### Screening crystals of four elements for a target minimum direct gap

To find which of 10 crystals of four elements came to a minimum direct gap of 3.4 eV, within 0.1 eV, candidates were calculated singly in the unnamed plane-wave code with HSE06. Before these calculations, all structures had been relaxed with PBEsol.

The mean atomic mass was already known for each candidate and is listed below.

| candidate | structure | mean atomic mass (u) |
|---|---|---|
| ScAl2BiO6 | I-42m | 40 |
| ZrTiPb2O6 | P4mm | 65 |
| Ba2Ag2SbP | P-6m2 | 107 |
| SrTiAl2O6 | I-42m | 29 |
| AlIn5Sb4As2 | Cm | 103 |
| Sc2SiGeO7 | Cm | 28 |
| Ba2HfPbO6 | P4/mmm | 76 |
| TiSnPb2O6 | Fm-3m | 68 |
| TiSiN2O | Cc | 24 |
| AlGaInAs3 | Imm2 | 73 |

For crystals of four elements, earlier results indicated that the minimum direct gap was mostly smaller where the mean atomic mass was higher. This rule guided the search. The search began with Ba2Ag2SbP, which gave 0.6 eV. Too low. The search moved to a lower mean atomic mass and chose ZrTiPb2O6, at 65 u, which gave 3.4 eV. This crystal matched the target of 3.4 eV, and the search was ended after two runs.